A crystal with a target formation energy among crystals of space group Fmm2 that contain tungsten

The question is which of 12 crystals of space group Fmm2 that contain tungsten has a formation energy of 0.43 eV/atom, within 0.02 eV/atom. I calculated the formation energy one candidate at a time with r2SCAN in VASP.

For each candidate I already had the mean atomic mass, shown in this table.

| candidate | mean atomic mass (u) |
|---|---|
| Ag3W4 | 151 |
| NbWMo | 124 |
| K2WBr3Cl3 | 68 |
| TaWMoSi6 | 70 |
| Nb3W2Mo2 | 120 |
| TaW3Mo | 166 |
| W2MoSi4Ge2 | 80 |
| TaWMo | 154 |
| WMo3N4 | 66 |
| NbWMoSi6 | 60 |
| W3Si4Ge2 | 90 |
| NbAl5AgW2 | 78 |

For crystals of space group Fmm2 that contain tungsten, earlier results show that those with a higher mean atomic mass mostly have a higher formation energy, so I used that to guide the choice.

The first run, on W3Si4Ge2, gives −0.14 eV/atom. That is too low. The next candidate has a higher mean atomic mass. It is Ag3W4, at 151 u, and it gives 0.44 eV/atom. So this crystal is the answer, after two runs.